**Finding the strain along [010] under uniaxial stress that brings Fe2CoNi4Pd (C2/m) to a chosen volume per atom**

This search asks which strain along [010] under uniaxial stress gives Fe2CoNi4Pd (C2/m) a volume per atom of 11.912 Å³, to within 0.005 Å³. Each step is a MACE-MPA-0 calculation in MACE 0.3.16. Only the settings -1.5, -0.75, 0, +0.75 and +1.5 % are available for calculation.

A first calculation at −0.75 % yields 11.863 Å³. The value so far is too low. Since stretching a crystal usually gives it more volume, the next run moves to +0.75 %, which gives 11.912 Å³. The value falls inside the tolerance around the target, which ends the search after two runs.